We ask at which strain along [0001] under uniaxial stress the band gap of ScInN2 (R-3m) reaches 1.904 eV, within 0.002 eV, and answer this with calculations using LDA in CP2K 2026.2. Only the settings -2.25, -1.5, -0.75 and 0 % enter the calculations, so the answer must come from among them.

The first run, at 0 %, gives 1.818 eV.
The initial run, at the extreme setting, undershoots. Since nothing lies further out, the search continues inward with −0.75 %, which returns 1.873 eV.
The linear estimate from the last two runs points to about −1.17 %. We run the nearest available setting, −1.5 %, and obtain 1.898 eV.
A further step in the same direction, to −2.25 %, follows and gives 1.903 eV.
The value now falls within the tolerance, which ends the search after four runs.